At which biaxial strain in the (001) plane does the volume per atom of Li2In3Ag3 (Cm) reach 19.6 Å³, within 0.1 Å³? We answer this with calculations using PBE in VASP. The available settings are -1.5, 0, +1.5 and +3 %, and runs can only be done at these values.

The calculation at 0 % comes first and gives 19.3 Å³. So far the value is too low. Here some physics helps: stretching a crystal usually gives it more volume. Following that, we try +1.5 % and get 19.6 Å³. We have hit the target of 19.6 Å³ closely enough, so no more runs are needed. In total the search took two runs.